## Finding the share of Hf replaced by Li that gives HfN (rock salt) a chosen density of states near the Fermi level

The goal here is to find the share of Hf replaced by Li at which HfN (rock salt) has a density of states near the Fermi level of 0.289 states/eV per atom, within 0.005 states/eV per atom. We answer this with PBEsol, using FLEUR. Before these calculations, the structures had been relaxed with another method, r2SCAN. Calculations are available at 0, 6.25, 12.5 and 25 % and at no other settings.

The search begins with a run at 12.5 %, which gives 0.215 states/eV per atom.
The value is below the target. With only one run, the direction is not yet known, so we try 25 % next, which gives 0.120 states/eV per atom.
From the last two runs, a linear estimate gives about 2.8 %. The run at 0 %, the nearest setting available, yields 0.300 states/eV per atom.
Between 0 % and 12.5 %, the value passes the target. So the next run is at 6.25 %, and it yields 0.287 states/eV per atom.
That is close enough to 0.289 states/eV per atom, and no further runs are needed.
An interpolation between the runs places the exact value of 0.289 states/eV per atom near 5.29 %.